**The elastic constant C12 of crystals that contain lanthanum and a search for a set value**

Among 15 crystals that contain lanthanum, we look for one with an elastic constant C12 of 51.35 GPa, to within 4.00 GPa. Candidates are calculated one after another with r2SCAN in the unnamed plane-wave code.

Before the search, the mean nearest-neighbour distance of each candidate is known from previous calculations, as listed below.

```
candidate     structure  mean nearest-neighbour distance (Å)
La2AsClF2          P4mm                                2.686
LaCd          CsCl type                                3.406
LaScFeBiO6           R3                                2.084
LaRuC            P4/nmm                                2.416
LaSc2S4I         P4/mmm                                2.611
LaY4N5             R-3m                                2.477
LaBi          rock salt                                3.330
La3YN             Pm-3m                                2.837
LaAl2       cubic Laves                                3.041
LaTaSi2O8         I-4m2                                1.739
LaAuSb2          P4/nmm                                3.034
LaScO3             P3m1                                2.189
La2MnCdO6           R-3                                2.033
Ba2LaSbO6           R-3                                2.192
LaIn3        Cu3Au type                                3.370
```

Guide for the search: in earlier results for crystals that contain lanthanum, a larger mean nearest-neighbour distance mostly came with a lower elastic constant C12.

1. First comes La2MnCdO6, whose elastic constant C12 is 126.54 GPa.
2. Too high, so we move to a larger mean nearest-neighbour distance. For LaAuSb2, with 3.034 Å, the result is 51.89 GPa.

That meets the tolerance. The search ends here after two runs.